For TiCo3 (Cu3Au type), the biaxial strain in the (110) plane was sought at which the density equals 8.156 g/cm³ to within 0.040 g/cm³, using the unnamed code with PBEsol. Of all conceivable settings, runs are possible only at -3, -1.5, 0, +1.5 and +3 %.

At 0 %, the first calculation yielded 8.363 g/cm³. Because stretching a crystal usually lowers its density, a result that is too high indicates on which side the next setting lies. +1.5 % was therefore run, giving 8.184 g/cm³. With this result inside the tolerance, the search was concluded after two runs.